Task: find the biaxial strain in the (10-10) plane at which the volume per atom of AlH3 (R-3c) reaches 7.98 Å³, within 0.02 Å³. Calculations with r2SCAN in VASP 6.6.1 answer this. Runs are possible only at -2.25, -1.5, -0.75 and 0 %.

The search begins at -0.75 %, with a result of 8.19 Å³.

The current value is too high, and stretching a crystal usually gives it more volume. The search therefore moves to -1.5 %. The result there is 8.08 Å³.

From a straight line through the last two points, the target lies near -2.18 %. At -2.25 %, the nearest setting, the result is 7.97 Å³.

The result lies within the tolerance, and no further runs are needed.